Target: a volume per atom of 15.302 Å³ for ScInN2 (P3m1), give or take 0.008 Å³. The setting to find is the strain along [1-100] under uniaxial stress. Calculations are done with rev-vdW-DF2 in CP2K 2026.2. The available settings are -2, -1, 0, +1 and +2 %. There are no runs at any other setting.

Starting point: 0 %, which gives 15.224 Å³. We know that stretching a crystal usually gives it more volume. With the current value too low, that points to +2 %, and the run there gives 15.297 Å³. That is within the tolerance, so the search stops here.